For AlAgSe2 (I-42d), the pressure giving a lattice parameter a of 6.0842 Å, within 0.0020 Å, is located through MACE-MPA-0 calculations in MACE 0.3.16. The answer must come from runs at 0, 0.5, 1, 1.5 and 2 GPa, since these are the only settings that can be computed.

A first calculation at 1 GPa yields 6.0726 Å.

Pressure usually shortens the lattice parameters. As the value is too low, 0.5 GPa is the next setting to try. It gives 6.0851 Å.

The result lies within the tolerance, and no further runs are needed.

Between the runs, interpolation gives about 0.536 GPa for exactly 6.0842 Å.